The search is for one of 12 bismuth-doped crystals with a change in volume per atom of 3.18 %, give or take 0.20 %. Each candidate is calculated in turn with MACE-MPA-0 in MACE 0.3.16.

Previous calculations provide a starting point: the distance to the site's neighbours of each candidate, shown here.

| candidate | crystal structure | defect | mean distance to neighbours (Å) |
|---|---|---|---|
| Si5Ge3SnC3 | P3m1 | Bi-doped, cell of 36 atoms | 2.6727 |
| Hg2SeS | P3m1 | Bi-doped, cell of 32 atoms | 2.8552 |
| NiO | rock salt | Bi-doped, cell of 32 atoms | 2.3165 |
| Ga4SnSb2Te | I-42m | Bi-doped, cell of 32 atoms | 2.7702 |
| Sr2ZnN2 | I4/mmm | Bi-doped, cell of 25 atoms | 2.7972 |
| MgTiB2O6 | R-3 | Bi-doped, cell of 40 atoms | 2.2987 |
| Mg2As2O7 | C2/m | Bi-doped, cell of 33 atoms | 2.0263 |
| SrSnO3 | Imma | Bi-doped, cell of 30 atoms | 2.1972 |
| Ga2TeS2 | I4_1md | Bi-doped, cell of 40 atoms | 2.7543 |
| BaZrO3 | cubic perovskite | Bi-doped, cell of 40 atoms | 2.2447 |
| CdHgTeS | Pmm2 | Bi-doped, cell of 32 atoms | 2.9087 |
| Mg2TiGeO6 | R3 | Bi-doped, cell of 40 atoms | 2.1602 |

Past results for bismuth-doped crystals point the way, since a larger distance to the site's neighbours in these crystals has mostly come with a smaller change in volume per atom.

The first candidate is Bi-doped Mg2TiGeO6, with a change in volume per atom of 3.63 %. The result is above the target, so we turn to a crystal with a larger distance to the site's neighbours, namely Bi-doped BaZrO3 (2.2447 Å), which gives 1.47 %. The linear estimate from the last two results is a distance to the site's neighbours of about 2.1778 Å. That makes Bi-doped SrSnO3, with 2.1972 Å, the nearest remaining match, and it gives 2.98 %. This crystal fits the target of 3.18 %, and the search ends here.